At which share of Pb replaced by Sn does CaPb3 (Cu3Au type) have a lattice parameter a of 4.98 Å, within 0.01 Å? The calculations below, done with SevenNet-l3i5 in SevenNet, answer this. The available settings for runs are 0, 33.3, 66.7 and 100 %, and no others.

Starting at 100 % gives 4.78 Å. With the first run at the limit of the range giving a value that was too low, every remaining setting lies on one side of it. Next in line was 66.7 %, which gave 4.85 Å. The last two runs give a linear estimate of about 5 %. The next run is at 0 %, the nearest setting, and gives 4.98 Å. The result is within the tolerance. The search is finished after three runs.